For GaAl3N4 (P-43m), we seek the pressure giving a mean nearest-neighbour distance of 1.862 Å, with a tolerance of 0.002 Å, from MS2 calculations carried out in VASP. Calculations are available only at 0, 4, 8, 12 and 16 GPa.

At 0 GPa, the first calculation yields 1.894 Å. It is known that pressure usually brings the atoms closer together. As the result was too high, the search moved to 4 GPa and obtained 1.883 Å. From the last two runs, a linear estimate puts the target at about 11.6 GPa. The closest available setting is 12 GPa, which gives 1.863 Å. The result meets the target of 1.862 Å within the tolerance, ending the search after three runs.